### In search of the right biaxial strain in the (001) plane: the volume per atom of AlInCu2S4 (I-4)

The aim here is to find the biaxial strain in the (001) plane at which AlInCu2S4 (I-4) attains a volume per atom of 19.84 Å³, to within 0.03 Å³. The answer comes from calculations with PET-OMat-S, run in UPET 0.3.1. Within this study, a crystal can be computed at -2, -1, 0, +1 and +2 % only.

Starting at 0 % gives a value of 20.15 Å³.

It is well established that stretching a crystal usually gives it more volume. As the current result was too high, the setting -2 % was the sensible next choice, and it returned 19.84 Å³.

This meets the target within the tolerance, and two runs were needed in all.